The target is a band gap of 1.3 eV, within 0.1 eV. The candidates are 14 crystals that contain zinc. They are calculated one after the other with r2SCAN+rVV10 in VASP. All structures come from an earlier relaxation with r2SCAN.

Each candidate's mean atomic mass is already available. The table shows it:

```
candidate    structure  mean atomic mass (u)
ZnGa4CdSe8          C2                  77.7
ZnHg5Te3Se3         Cm                 140.7
MgZnS2             R3m                  38.5
ZnGaInTe4          I-4                 108.6
ZnGeO2            R-3m                  42.5
ZnAl2S4            I-4                  35.4
ZnCuTeS            R3m                  72.1
Mg6ZnO7         I4/mmm                  23.1
ZnSnN2            P3m1                  53.0
ZnCdO2            P3m1                  52.4
ZnSi2GeN4          I-4                  31.3
KZnCO3F          P-6m2                  26.2
MgZn7Se2S6        P3m1                  52.0
MgZn2CdO4         Amm2                  41.4
```

For crystals that contain zinc, mean atomic mass and band gap mostly move in opposite directions in earlier results. A higher mean atomic mass thus points to a smaller band gap. This rule is limited to crystals that contain zinc.

1. First comes MgZnS2. The calculated band gap is 3.0 eV.
2. This is too high. The next candidate should have a higher mean atomic mass. ZnGa4CdSe8, at 77.7 u, gives 1.9 eV.
3. A linear estimate from the last two results points to a mean atomic mass of about 99.1 u. The closest candidate left is ZnGaInTe4, with 108.6 u. Its result is 1.4 eV.

Its result meets the target of 1.3 eV. This crystal is the answer.